**Strain along [001] under uniaxial stress needed for AgPtMo2 (Pmm2) to reach a target mean nearest-neighbour distance**

For AgPtMo2 (Pmm2), the strain along [001] under uniaxial stress was sought at which the mean nearest-neighbour distance equalled 2.709 Å to within 0.002 Å. All runs used PET-OMAD-S in UPET. No runs could be made outside the settings -2, -1, 0, +1 and +2 %.

The first run, at +2 %, gave 2.687 Å. The search started from an end setting, where the value was found to be too low. This left settings on one side only. +1 % followed and yielded 2.693 Å. A linear estimate from the last two results put the target at about −1.7 %. The run was made at −2 %, the closest setting, and gave 2.718 Å. The last two runs, joined by a straight line, indicated about −0.9 %. At −1 %, the closest available, the result was 2.709 Å. That value lay within the tolerance, and the search was closed.